Which biaxial strain in the (110) plane gives SrAl4 (I4/mmm) the wanted mean nearest-neighbour distance

Question: at which biaxial strain in the (110) plane does the mean nearest-neighbour distance of SrAl4 (I4/mmm) reach 2.8283 Å, within 0.0040 Å? Answered by calculations with PW91 in SIESTA 5.4.2. Only the following settings are open for runs: -1.5, 0, +1.5 and +3 %.

Run 1, at 0 %, gives 2.8105 Å. The value is too low. Stretching a crystal usually moves its atoms apart, so the search moves to +1.5 %, which gives 2.8302 Å. The target was 2.8283 Å, and this result is within tolerance. Done.